The question is which pressure brings the c-axis lattice thermal conductivity at 300 K of ZnSe (wurtzite) to 16.85 W/(m K), within 0.10 W/(m K). Calculations with PET-OMat-S in UPET 0.3.1 answer it. Runs are possible only at 0, 0.5, 1 and 2 GPa.

The first run, at 0 GPa, gives 14.06 W/(m K). The first setting lay at the edge of the range. The resulting value was too low. The search could only continue in one direction. It continued with 1 GPa. The value there is 15.33 W/(m K). A straight line through the last two results points to roughly 2.20 GPa. The next run uses 2 GPa, the nearest setting. It yields 16.79 W/(m K). This is within the tolerance. The search ends.